This entry searches 14 films that contain yttrium for a band gap of 2.786 eV. A deviation of 0.200 eV is accepted. Each candidate is calculated in turn with r2SCAN in VASP. Earlier calculations give the mean nearest-neighbour distance of each candidate. The table lists these values.

```
candidate      crystal structure    film  mean nearest-neighbour distance (Å)
Y2O3(010)                   Pccn  18.2 Å                               2.1647
Ba2YNbO6(110)              Fm-3m   8.9 Å                               2.1531
Th3Y(111)             Cu3Au type   8.6 Å                               3.4942
YNi2B2C(100)              I4/mmm   7.0 Å                               1.8253
YSc5N6(010)                 Cmmm  13.6 Å                               2.2284
YHg(110)               CsCl type   7.8 Å                               3.1796
YScO3(010)                P2_1/m   7.5 Å                               2.0694
YRu2Si2(100)              I4/mmm   8.3 Å                               2.4957
YAsO4(110)              I4_1/amd   5.0 Å                               1.7942
YIr(110)               CsCl type  14.3 Å                               2.9093
YSc2InN4(100)             I4/mmm   4.6 Å                               2.1929
NaYS2(11-20)                R-3m   4.0 Å                               2.6080
YSn3(111)             Cu3Au type  13.4 Å                               3.1423
YAuO2(10-10)            P6_3/mmc   6.1 Å                               2.0525
```

For films that contain yttrium, the mean nearest-neighbour distance and the band gap tend to move in opposite directions. A larger mean nearest-neighbour distance usually means a smaller band gap. The search uses this pattern. The first candidate is YAsO4(110). Its band gap comes out as 4.277 eV. This is above the target. The next candidate should have a larger mean nearest-neighbour distance. The choice is YSc5N6(010) (2.2284 Å), which gives 0.408 eV. The last two results, joined by a straight line, suggest a mean nearest-neighbour distance of about 1.9615 Å. Among those left, YAuO2(10-10) (2.0525 Å) is closest, and it gives 3.279 eV. The linear estimate from the last two results is a mean nearest-neighbour distance of roughly 2.0827 Å. YScO3(010), with 2.0694 Å, is the closest of those left, and its result is 3.829 eV. The result for YScO3(010) moved away from the target. This runs against the rule of thumb. So the mean nearest-neighbour distance is not all that counts. The search goes on. We need a lower value, so we choose Y2O3(010) with its larger mean nearest-neighbour distance of 2.1647 Å. It gives 2.415 eV. This is below the target. The next candidate should have a smaller mean nearest-neighbour distance. The choice is Ba2YNbO6(110) (2.1531 Å), which gives 2.718 eV. This is the crystal sought. The search stops after six runs.